We search 13 crystals with the cubic perovskite structure for a refractive index of 1.3, allowing 0.1 either way. One candidate at a time, the refractive index is calculated with r2SCAN in the unnamed plane-wave code. Earlier calculations provide the band gap of every candidate, as listed here.

\begin{tabular}{lr}
\hline
candidate & band gap (eV) \\
\hline
CsCaF3 & 8.046 \\
RbMgF3 & 8.314 \\
CsMgF3 & 7.994 \\
LiTaO3 & 2.858 \\
BaTiO3 & 2.173 \\
SrSiO3 & 3.771 \\
MgTiO3 & 2.487 \\
NaMgF3 & 7.066 \\
BaZrO3 & 3.732 \\
BaLiF3 & 7.400 \\
RbZnF3 & 4.658 \\
RbTaO3 & 2.515 \\
CsCdF3 & 4.148 \\
\hline
\end{tabular}

Earlier results show that, for crystals with the cubic perovskite structure, the refractive index is mostly lower where the band gap is larger. This is the rule we use to pick candidates.

1. First up is RbZnF3. Its refractive index is 1.5.
2. The result is above the target. We therefore move to a larger band gap and try NaMgF3 (7.066 eV), which gives 1.4.

That makes this crystal the one we wanted, and the search is done.